At which thickness of a film with (110) faces does the band gap of InN (zinc blende) come to 0.63 eV, within 0.04 eV? We answer this with calculations using PBE in VASP 6.6.1. We restrict the calculations to the settings 3.6, 7.1, 10.7 and 14.3 Å, since the setup admits no others.

We begin with a run at 14.3 Å. It gives 0.30 eV. The value from the first run is too low. That run used an extreme setting, so the search moves to the one side left open and tries 10.7 Å. The result is 0.41 eV.

Since the last step helps but does not reach the target, we move on to 7.1 Å and find 0.61 eV. The target is met at 7.1 Å, with 0.61 eV. In total we use three runs.